## Finding the share of Ge replaced by Si that gives Ge2N2O (Cmc2_1) a prescribed band gap

At what share of Ge replaced by Si does the band gap of Ge2N2O (Cmc2_1) come to 4.5 eV? A result within 0.1 eV is accepted, and each run is made with SCAN in GPAW 26.7.0. The crystal structures had been relaxed with r2SCAN before these calculations were made. The settings at which a calculation may be performed are restricted to 0, 25, 50, 75 and 100 %.

A starting value of 5.6 eV is obtained at 100 %.

The first run is made at an extreme setting and yields a value that is too high. The remaining settings all lie on one side of it, so 75 % is chosen next. The result is 4.8 eV.

The last step went in the right direction but not far enough, so the setting is moved further, to 50 %. This gives 4.5 eV.

This is within the tolerance, and the search is ended.